We look for a crystal with a minimum optical phonon frequency of 75.7 cm⁻¹, allowing 8.0 cm⁻¹, among 13 crystals of space group Imm2 that contain nitrogen. One candidate at a time is calculated with PET-OMAD-S in UPET.

Earlier calculations give the bulk modulus for every candidate, as listed below.

```
candidate,bulk modulus (GPa)
Ti2VCN2,271.7
Al2In3Sb3N2,73.5
Hf2TiCN2,238.6
Ti2MoCN2,269.2
ZrHf3TiN5,245.6
Al4GaIn2N7,172.0
Ti2NbMoN2,192.7
GaIn2AsN2,101.3
B3P2N,201.9
Hf2NbCN2,262.3
Al5P4N,93.6
GaB2N3,290.9
B3PN2,264.4
```

To choose among the candidates, we use what earlier results for crystals of space group Imm2 that contain nitrogen show: a higher bulk modulus mostly comes with a higher minimum optical phonon frequency.

1. First calculated is Ti2VCN2, and the result is 209.6 cm⁻¹.
2. Because this is too high, we try Al4GaIn2N7, which has a lower bulk modulus (172.0 GPa), and obtain 78.5 cm⁻¹.

With this result the search is complete, and this is the crystal that was looked for.